**The pressure at which CsLiBrCl (R3m) reaches a set lattice parameter c**

The target is a lattice parameter c of 22.88 Å for CsLiBrCl (R3m), with a tolerance of 0.01 Å. The setting varied is the pressure. Each run uses PBE in GPAW 26.7.0. Calculations are available only at 0, 0.5, 1 and 1.5 GPa.

At 1.5 GPa, the first run gives 22.75 Å.

A result that is too low calls for a change of setting. The change is chosen because pressure usually shortens the lattice parameters. 0.5 GPa is taken next. It yields 22.88 Å. This is within the tolerance. The search ends here.